Calculations with PBE+D3(BJ) in GPAW 26.7.0 are used to track down the biaxial strain in the (0001) plane at which the strain normal to the plane of Mo2TeSe2S (P3m1) comes to −0.30 %, allowing a margin of 0.06 %. Runs are available at -1.5, -0.75, +0.75 and +1.5 % and at no other settings.

A first calculation at −0.75 % yields 0.29 %.

So far the result is too high. Physics offers a guide here: a crystal that is stretched in a plane usually gets thinner across it. Following that hint, the next run uses +0.75 % and yields −0.31 %.

This result is close enough to the target of −0.30 %, and the search stops.

An interpolation between the runs puts the point of exactly −0.30 % at roughly +0.725 %.